Using r2SCAN in VASP 6.6.1, we looked for the biaxial strain in the (11-20) plane at which the density of TaNb4N5 (P-6m2) comes to 9.85 g/cm³, allowing a deviation of 0.03 g/cm³. Calculations are available only at -2.4, -1.2, 0, +1.2 and +2.4 %, so the answer is limited to these settings.

The search began at 0 %, where the value is 9.53 g/cm³. Given that stretching a crystal usually lowers its density, a value that is too low points toward -1.2 %, and the run there gave 9.69 g/cm³. By a linear estimate from the last two results the target lies near -2.4 %, so the next run was at -2.4 %, the closest available, giving 9.85 g/cm³. This lies within the tolerance around the target of 9.85 g/cm³, so the search ends after three runs.